### A target transverse speed of sound among crystals of space group P312

A transverse speed of sound of 2.45 km/s, within 0.04 km/s, is wanted from one of 9 crystals of space group P312. Calculations with SevenNet-0 in SevenNet test the candidates one after another. Each candidate's volume per atom, taken from earlier calculations:

\begin{tabular}{lr}
\hline
candidate & volume per atom (Å³) \\
\hline
SrMnTeO6 & 14.0 \\
ScInCu2O4 & 13.7 \\
PbSbAsO6 & 14.3 \\
ScAlCu2O4 & 11.6 \\
V6CN2 & 10.6 \\
SrMoSnO6 & 15.0 \\
Nb6CN2 & 14.0 \\
MoSnPbO6 & 15.1 \\
Ta6CN2 & 13.7 \\
\hline
\end{tabular}

A guide for crystals of space group P312: when the volume per atom is larger, the transverse speed of sound is mostly lower. Earlier results show this.

SrMnTeO6 is tried first. Its transverse speed of sound is 2.84 km/s.

Since the value is too high, the next candidate has a larger volume per atom. That is MoSnPbO6, with 15.1 Å³. Its result is 2.11 km/s.

With a straight line through the last two results, we expect the target near a volume per atom of 14.6 Å³. We take PbSbAsO6 (14.3 Å³) and get 2.53 km/s.

The result exceeds the target, so a larger volume per atom is needed. SrMoSnO6 has 15.0 Å³ and gives 2.45 km/s.

That matches the target of 2.45 km/s. The search ends here.